**Tuning the volume per atom of Na2TaNbO6 (R3) through the biaxial strain in the (0001) plane**

We searched for the biaxial strain in the (0001) plane that gave Na2TaNbO6 (R3) a volume per atom of 13.039 Å³, within 0.040 Å³. The calculations used SevenNet-l3i5 in SevenNet 0.13.0. Runs were possible only at -2, -1, 0, +1 and +2 %.

We started at 0 %. The result was 13.399 Å³. Stretching a crystal usually gives it more volume. The value so far was too high, so this fixed the side to search. We ran −1 % and obtained 13.223 Å³. The linear estimate from the last two runs was about −2.0 %. The nearest setting we could use was −2 %. There the value was 13.050 Å³. This lay within the tolerance of the target, so we stopped.

The table shows each run in turn, from the first to the last.

```
strain (%)  volume per atom (Å³)
0                         13.399
−1                        13.223
−2                        13.050
```